The target is a minimum direct gap of 3.03 eV for Ba2HfTiO6 (Pmm2), with a tolerance of 0.01 eV. The setting varied is biaxial strain in the (001) plane, and each point is calculated with r2SCAN in the unnamed code. No settings other than 0, +0.8, +1.6 and +2.4 % can be run.

The search begins at 0 %, with a result of 3.13 eV.
Too high a value from the first run, made at the outermost setting, leaves one side to search. Running +1.6 % next yields 3.02 eV.
That matches the target of 3.03 eV within the tolerance, and the search stops here.